The question for ZrWMo4N6 (P3m1) is this: at which strain along [1-100] under uniaxial stress does its uniaxial stress come to 10.483 GPa, within 1.000 GPa? Calculations with PBEsol in VASP 6.6.1 will tell us. The only settings at which we can run the calculation are -2.4, -1.2, +1.2 and +2.4 %.

Starting at +1.2 %, we obtain 5.564 GPa. We know that more stretching needs more tensile stress. With the current value too low, this points us toward +2.4 %, and the run there gives 10.862 GPa. Since this is within the tolerance of the target, the search ends at this point. If we interpolate between the runs, the value of exactly 10.483 GPa corresponds to about +2.31 %.